## Biaxial strain in the (0001) plane and the volume per atom of NaCoO2 (R-3m)

Calculations with PBEsol in Quantum ESPRESSO show at which biaxial strain in the (0001) plane the volume per atom of NaCoO2 (R-3m) comes to 9.07 Å³, within 0.02 Å³. The available settings are -2, -1, 0, +1 and +2 %. No others can be used.

First, a run at 0 %. It gives 9.31 Å³. A value that is too high calls for a change of setting. Since stretching a crystal usually gives it more volume, the change went toward -1 %. This gave 9.19 Å³. A straight line through the last two runs reaches the target at about -2.0 %. The nearest available setting is -2 %. It gives 9.07 Å³. This meets the target of 9.07 Å³ within the tolerance. The search ends after three runs.